## Finding the biaxial strain in the (100) plane at which SnPb2O4 (P4_2/mbc) attains a target volume per atom

At what biaxial strain in the (100) plane does the volume per atom of SnPb2O4 (P4_2/mbc) come to 18.12 Å³, within 0.03 Å³? Calculations with PBE in VASP 6.6.1 provide the answer. I could run the calculations only at the following settings: -2.4, -1.2, 0, +1.2 and +2.4 %.

The starting point was 0 %, where the value came out as 18.43 Å³. The last result was too high, and because stretching a crystal usually gives it more volume, the following run used -1.2 %. It returned 18.29 Å³.

A linear estimate from the last two results puts the target near -2.7 %. I used the closest available setting, -2.4 %, which gave 18.12 Å³. Since this value lies within the tolerance, no further runs were needed, and the search took three runs in total.